The aim here is a volume per atom of 13.886 Å³ for Ti2Al3IrRu4 (P4mm), to within 0.010 Å³, by adjusting the biaxial strain in the (001) plane. Each trial is a calculation with SevenNet-0 in SevenNet. It helps to keep in mind that the calculations cover just -2.4, -1.6, -0.8 and 0 %, and nothing beyond these settings.

The search opens at 0 %, with a result of 14.073 Å³.

The value so far is too high. Since stretching a crystal usually gives it more volume, the next setting to try is −0.8 %, on the side this points to. It gives 13.980 Å³.

A straight line through the last two runs reaches the target at about −1.61 %. The nearest available setting is −1.6 %, which gives 13.892 Å³.

This result is within the tolerance, which brings the search to an end.

The following table gathers the runs from the account above, from first to last.

| strain (%) | volume per atom (Å³) |
|---|---|
| 0 | 14.073 |
| −0.8 | 13.980 |
| −1.6 | 13.892 |